The aim was to find the biaxial strain in the (0001) plane at which the strain normal to the plane of Na3BrCl2 (P-6m2) reached −0.55 % within 0.10 %. This was determined from PBEsol calculations in the unnamed code. The grid of settings comprised -3, -1.5, +1.5 and +3 % only.

The first run, at −1.5 %, gave 0.66 %. Because a crystal that is stretched in a plane usually gets thinner across it, and the result up to that point was too high, +3 % was chosen next. It gave −1.17 %. A straight line through the last two runs reached the target at about +1.5 %. The nearest available setting was +1.5 %, which gave −0.61 %. The result met the target of −0.55 % within the tolerance, so no further runs were made.